My target is a minimum direct gap of 1.413 eV for InS (C2/m), with a tolerance of 0.010 eV. I vary the biaxial strain in the (001) plane and calculate each setting with revPBE+D3(BJ) in CP2K. For this question I am limited to the settings -1, -0.5, 0, +0.5 and +1 %, and I cannot place runs between them.

My first calculation was at −1 %. The result is 1.534 eV.

Since the first value, taken at one end of the available settings, was too high, the remaining candidates all lie on a single side. Next comes 0 %, and it gives 1.359 eV.

A straight line through the last two runs reaches the target at about −0.31 %. The nearest available setting is −0.5 %, which gives 1.416 eV.

This meets the target: at −0.5 % the result is 1.416 eV, after three runs in total.